### Setting the density of TiTa3Nb2C3 (Cm) through the biaxial strain in the (001) plane

Here is the question. At which biaxial strain in the (001) plane does the density of TiTa3Nb2C3 (Cm) reach 11.12 g/cm³, within 0.02 g/cm³? We answer it with PBEsol calculations in VASP 6.6.1. The catch is that runs exist for -1, 0, +1 and +2 % and for nothing in between.

The search begins at +1 %, which gives 10.97 g/cm³. The value came out too low. What we know is that stretching a crystal usually lowers its density. So −1 % is the sensible next step. It gives 11.23 g/cm³. The last two runs define a straight line. That line reaches the target around −0.2 %. So we go to 0 %, which gives 11.11 g/cm³. This is close enough to 11.12 g/cm³. We are done, after three runs.